Exercise: choosing from films that contain tin by surface energy

Out of 9 films that contain tin, the aim was to find one with a surface energy of 0.756 J/m², allowing 0.030 J/m². Candidates were calculated one after another with PBEsol in VASP. From earlier calculations, the mean nearest-neighbour distance was available for all candidates, as shown here.

```
candidate,crystal structure,film,mean nearest-neighbour distance (Å)
CuAg2Sn(010),P2_1/m,4.6 Å,2.7073
Cu2AgSn2(100),C2/m,3.9 Å,2.6662
Sn3N4(10-10),P6_3/m,7.6 Å,2.0137
TiSnO4(100),I-4m2,3.8 Å,1.9007
Cs2SnI4Br2(110),Imm2,13.2 Å,2.9927
Ag3Sn(100),Pmmn,9.5 Å,2.9023
Ag2PdSn(11-20),P3m1,7.7 Å,2.6758
Ni2AuSn(001),Cmcm,6.4 Å,2.5825
AuPdSn6Bi2(001),P2,17.6 Å,2.8089
```

For films that contain tin, earlier results indicated that a larger mean nearest-neighbour distance mostly went with a lower surface energy. We used this to choose among the candidates. For the first candidate, CuAg2Sn(010), the calculation gave 0.863 J/m². The last value exceeded the target, so Ag3Sn(100), with its larger mean nearest-neighbour distance of 2.9023 Å, was calculated next, giving 0.755 J/m². This crystal met the target within the tolerance, and the search ended after two runs.